**Finding the strain along [001] under uniaxial stress at which V4CN3 (Pm-3m) reaches a given density**

At which strain along [001] under uniaxial stress does the density of V4CN3 (Pm-3m) reach 6.17 g/cm³, within 0.01 g/cm³? Calculations with PET-OMat-S in UPET answer this. The possible settings are -3.6, -2.4, -1.2 and 0 %, and no others.

The first run, at 0 %, gives 6.05 g/cm³. −1.2 % is run next, because the value is too low and stretching a crystal usually lowers its density. It gives 6.09 g/cm³.

A linear estimate from the last two runs puts the target at about −3.6 %, so we run the closest setting, −3.6 %, and get 6.17 g/cm³. At −3.6 %, 6.17 g/cm³ meets the target of 6.17 g/cm³, after three runs.